From 12 crystals of space group R-3m, a crystal with a maximum zone-centre phonon frequency without LO shift of 104.63 cm⁻¹, within 20.00 cm⁻¹, was sought. Each candidate was calculated individually with PET-OMat-S in UPET.

The bulk modulus of each candidate, known from earlier calculations, is listed below.

```
candidate   bulk modulus (GPa)
V2PN                    211.41
AuSbO2                   92.94
MnNiTe2                  54.43
TaNbW2Mo4               247.25
NbCrN2                  288.42
Cr3Al4C6                179.45
V7Fe6                   166.65
FeRu                    128.07
Cu5Pt2                  169.55
Zr5CN4                  232.03
TlBiTe2                  27.13
Ac4CuHgGe2               48.66
```

Earlier results for crystals of space group R-3m showed that those with a higher bulk modulus mostly had a higher maximum zone-centre phonon frequency without LO shift. This guided the choice of candidates.

1. The initial candidate, NbCrN2, gave a maximum zone-centre phonon frequency without LO shift of 601.68 cm⁻¹.
2. As the last result was too high, the search moved to a lower bulk modulus and took FeRu (128.07 GPa), giving 207.24 cm⁻¹.
3. A straight line through the last two results placed the target at a bulk modulus of about 86.36 GPa. Of the remaining candidates, AuSbO2 came closest (92.94 GPa) and gave 557.01 cm⁻¹.
4. For AuSbO2, the value moved away from the target in spite of the rule of thumb. Other factors besides the bulk modulus evidently played a role, and further candidates were calculated. As the last result was too high, the search moved to a lower bulk modulus and took TlBiTe2 (27.13 GPa), giving 108.17 cm⁻¹.

This crystal was therefore the one sought, and the search ended.